**Tuning the effective electron mass of MgAg2C2O6 (R-3) by share of Ag replaced by Li**

The aim here is to find the share of Ag replaced by Li at which the effective electron mass of MgAg2C2O6 (R-3) reaches 0.628 mₑ, within 0.040 mₑ. The calculations use PBE in SIESTA. The geometries were not relaxed in this step, but earlier with PBEsol. The settings available for the runs were 0, 25, 50 and 75 %, and no others.

The search begins at 75 %, with a result of 1.330 mₑ. Our first run used the outermost setting there is, and the value it gave is too high. That leaves just one side to explore, so we move on to 25 %, which yields 0.747 mₑ.

The step helped but fell short, so we push on to 0 %. The result is 0.624 mₑ. That is close enough to the target of 0.628 mₑ, and the search stops after three runs.